The task is to find the pressure at which TaNbMo2S8 (P-6m2) has a lattice parameter c of 23.60 Å, to within 0.05 Å. The calculations use LDA in VASP. Calculations are available only at the following settings: 0, 1, 2 and 4 GPa.

We begin at 2 GPa, where the calculation gives 23.38 Å. Because pressure usually shortens the lattice parameters, a result that is too low tells us which side to search on. The next run uses 0 GPa and gives 23.92 Å.

The last two results, joined by a straight line, reach the target at about 1.2 GPa. Taking the nearest available setting, 1 GPa, gives 23.63 Å. Since this lies within the tolerance, the search is finished.